Screening crystals of space group Pmmn by formation energy

Among 8 crystals of space group Pmmn, we search for one whose formation energy is -1.9210 eV/atom within 0.0800 eV/atom. The candidates are calculated one by one with PBE, using SIESTA.

The candidates and their mean nearest-neighbour distance, as known from earlier calculations, are these:

```
candidate  mean nearest-neighbour distance (Å)
NiPd2Sn                                   2.75
ZrHfSi2                                   2.72
Ag3Sn                                     2.98
ZrHfS4                                    2.55
ZrHfSe4                                   2.69
Li2BrF                                    2.25
AlCu3                                     2.59
Na2BrF                                    2.52
```

In crystals of space group Pmmn, as earlier results show, the formation energy is mostly higher when the mean nearest-neighbour distance is larger. This served as our guide in the search.

Our first candidate, Na2BrF, gives a formation energy of -2.1736 eV/atom.

To bring the value up, we take AlCu3, which has a larger mean nearest-neighbour distance (2.59 Å). This gives -0.2252 eV/atom.

The next candidate is chosen with a straight line through the last two results, which meets the target at a mean nearest-neighbour distance of about 2.53 Å. This is closest to ZrHfS4 (2.55 Å), which gives -1.4262 eV/atom.

After three runs, the search ends without a match. The results so far and the rule that guided the search both point to a wanted crystal with a mean nearest-neighbour distance between 2.52 Å and 2.55 Å, but none of the candidates not yet tried falls in that range. The closest result was that of Na2BrF, at -2.1736 eV/atom.